The goal is a band gap of 0.996 eV for SiGe (zinc blende), with a tolerance of 0.040 eV. We vary the thickness of a hydrogen-capped film with (110) faces and calculate each case with PBE in SIESTA. Only a fixed set of settings can be run: 4, 7.9, 11.9 and 15.8 Å.

The first run, at 11.9 Å, gives 1.102 eV. That is too high. One run does not show which way to go, so a second run follows at 15.8 Å. It gives 0.995 eV. That is close enough to 0.996 eV, and we can stop here.